**A wanted minimum direct gap among crystals of three elements**

The question is which of 13 crystals of three elements comes within 0.200 eV of a minimum direct gap of 3.491 eV. Calculations with rev-vdW-DF2 in CP2K check one candidate at a time. These calculations use structures relaxed earlier with r2SCAN. For every candidate, the mean atomic mass is known in advance:

```
candidate         mean atomic mass (u)
Sc2GaN3 (P-3m1)                     34
Y2H2C (I-4m2)                       38
In2Ge2O7 (Fd-3m)                    44
MgSO4 (Cmcm)                        20
NaScF4 (R-3m)                       24
W3MoO12 (I4mm)                      52
HfSn3O8 (Cmmm)                      55
ScAgF4 (R-3m)                       38
LiInSe2 (Pna2_1)                    70
Li5Cl2F3 (R-3m)                     16
Nb2Pd3Se8 (Pbam)                    87
ScAlN2 (Pmmn)                       25
Si2SnO6 (C222)                      30
```

Earlier results on crystals of three elements guide the selection. Where the mean atomic mass is higher, the minimum direct gap is mostly smaller.

The search begins with W3MoO12, whose minimum direct gap is 0.311 eV. Since the value is too low, we choose MgSO4, whose mean atomic mass is lower at 20 u. Its result is 5.807 eV. From a straight line through the last two points, the target falls at a mean atomic mass of about 33 u. We take Sc2GaN3 (34 u), the nearest one left, and get 1.955 eV. The linear estimate from the last two results is a mean atomic mass of about 28 u. The nearest remaining candidate is Si2SnO6, at 30 u, which gives 3.401 eV. This crystal is the one the search looks for, and the search ends after four runs.